## Searching crystals that contain germanium for a wanted median optical transition energy

Sought is a crystal among 10 crystals that contain germanium whose median optical transition energy lies within 0.100 eV of 5.569 eV. Calculations use r2SCAN+rVV10 in VASP 6.6.1, one candidate after another. Known minimum direct gaps of the candidates, from earlier calculations, are listed below.

| candidate | structure | minimum direct gap (eV) |
|---|---|---|
| GeH4 | P2_12_12_1 | 6.345 |
| Ge3SnO6 | R3 | 3.570 |
| In2Ge2O5 | P-3m1 | 0.605 |
| Lu2Ge2O5 | P-3m1 | 0.983 |
| Sc2Ge2O5 | P-3m1 | 1.100 |
| PdGeO3 | C2/m | 1.115 |
| GePb5O8 | P-1 | 2.727 |
| PdGeS3 | C2/m | 1.675 |
| Mg2ZnGe3O6 | Pm | 1.958 |
| PdGeTe3 | C2/m | 0.282 |

Since earlier results for crystals that contain germanium mostly pair a larger minimum direct gap with a higher median optical transition energy, this trend directs the search.

Candidate one, Sc2Ge2O5, has a median optical transition energy of 5.181 eV. Below the target: a larger minimum direct gap is needed, and PdGeS3, at 1.675 eV, gives 4.676 eV. The result for PdGeS3 moved away from the target, against the rule of thumb, so minimum direct gap is not all that counts. The search continues. To bring the value up, GePb5O8 is taken next, since its minimum direct gap is larger (2.727 eV). The result is 5.577 eV. This is the crystal that was looked for, so the search ends here.